The question here is which strain along [100] under uniaxial stress gives SiGe3O8 (C2/m) a minimum direct gap of 1.80 eV, within 0.01 eV. I calculated it with PBEsol+D3 in SIESTA 5.4.2. The only settings available for runs are -2.4, -1.6, -0.8 and 0 %.

I began with -0.8 % and got 1.86 eV. Since the result is too high and I could not yet tell which way to move, I tried -1.6 %: 1.94 eV. A straight line through the last two runs reaches the target at about -0.20 %. The nearest setting available is 0 %, which gives 1.80 eV. The target of 1.80 eV is met within the tolerance, and the search stops.